The task was to find the biaxial strain in the (001) plane that brought the volume per atom of AgAuHg2 (Pmm2) to 18.747 Å³, within 0.004 Å³. Calculations were done with PBEsol in VASP 6.6.1. The search was limited to the settings for which runs were possible, namely -2.25, -1.5, -0.75 and 0 %.

Starting at 0 %, we obtained 18.883 Å³. The value was too high. Since stretching a crystal usually gives it more volume, the next run used -1.5 %, which gave 18.749 Å³. This met the target: at -1.5 %, the result was 18.749 Å³, reached in two runs.